### Locating a target effective electron mass among crystals of space group R3m

We want to find, among 11 crystals of space group R3m, one whose effective electron mass is 0.200 mₑ to within 0.010 mₑ. Each candidate is calculated in turn with LDA in VASP 6.6.1.

Earlier calculations give the minimum direct gap for every candidate, as listed in the following table.

| candidate | minimum direct gap (eV) |
|---|---|
| HfSi4GeN8 | 1.458 |
| MgZnSe2 | 1.582 |
| AlGa4As5 | 0.658 |
| Ga3In2As3P2 | 0.407 |
| MgZn3HgS5 | 0.941 |
| AlGa4P5 | 1.742 |
| YInCdO4 | 1.080 |
| MgZn4HgS6 | 0.964 |
| ZnPbS2 | 1.455 |
| Al5AsP4 | 2.207 |
| AlGa4N5 | 2.243 |

In earlier results for crystals of space group R3m, the minimum direct gap and the effective electron mass mostly rise together, those with a larger minimum direct gap having a larger effective electron mass. We follow this trend in choosing.

The first candidate is MgZn3HgS5, and its effective electron mass comes out as 0.150 mₑ. That falls short, so a crystal with a larger minimum direct gap is next. For YInCdO4, with a minimum direct gap of 1.080 eV, we find 0.207 mₑ. That settles the search: this crystal is the one that was looked for.